### Following the density of states near the Fermi level of TiNb2Re (P2/m) as the biaxial strain in the (001) plane changes, up to the target value

For TiNb2Re (P2/m), where does the density of states near the Fermi level hit 1.026 states/eV per atom, to within 0.005 states/eV per atom, as we vary the biaxial strain in the (001) plane? We find out with PBE in CP2K 2026.2. We're limited here, because the only settings available for a run are -2.4, -1.2, 0, +1.2 and +2.4 %.

The first run is at −1.2 %, and it comes out at 1.092 states/eV per atom. We're too high, and we need a second point to see the trend, so we run at +1.2 %. The result is 1.042 states/eV per atom. A straight line through the last two runs reaches the target at about +2.0 %. The nearest setting we can use is +2.4 %, and it gives 1.028 states/eV per atom. That is close enough, and with three runs made the search is finished.